**AlAs (zinc blende): finding the share of Al replaced by Ga for a given band gap**

The task is to find the share of Al replaced by Ga at which AlAs (zinc blende) has a band gap of 0.86 eV, within 0.05 eV. The runs use PBE in GPAW. Only the following settings are available: 0, 25, 50 and 75 %.

The first run is at 75 %. It gives 0.52 eV. A value that is too low at an end setting leaves one direction open. The search takes that direction. 50 % gives 0.85 eV. The result is close enough to the target 0.86 eV. No further run is needed.